For Al5Ni2 (R-3m) I wanted the biaxial strain in the (0001) plane at which the density reaches 4.26 g/cm³, within 0.01 g/cm³. I searched for it with PBEsol calculations in SIESTA 5.4.2. The settings are limited to -0.8, 0, +0.8 and +1.6 %, so any run has to use one of them.

At 0 %, the first run gave 4.30 g/cm³. The current value is too high. Stretching a crystal usually lowers its density, so I chose +1.6 % as the next setting. It gave 4.21 g/cm³. A linear estimate from the last two runs points to about +0.71 %. I used +0.8 %, the closest available setting, and it gave 4.26 g/cm³. Since this lies within the tolerance, no further runs were needed. The search took three runs in total.